Finding the biaxial strain in the (010) plane that gives Pt3IrSi4 (Pm) a chosen mean nearest-neighbour distance

Calculations with PBE in CP2K are used to find the biaxial strain in the (010) plane at which Pt3IrSi4 (Pm) has a mean nearest-neighbour distance of 2.4310 Å. A deviation of up to 0.0010 Å is accepted. The search is limited to the settings -2.4, -1.2, 0, +1.2 and +2.4 %, since runs are possible there and nowhere else.

The search starts at +2.4 %. The result is 2.4365 Å.

So far the result is too high. It is known that stretching a crystal usually moves its atoms apart. This points to +1.2 % as the next setting, which gives 2.4311 Å. This result is close enough to the target, so no further run is needed.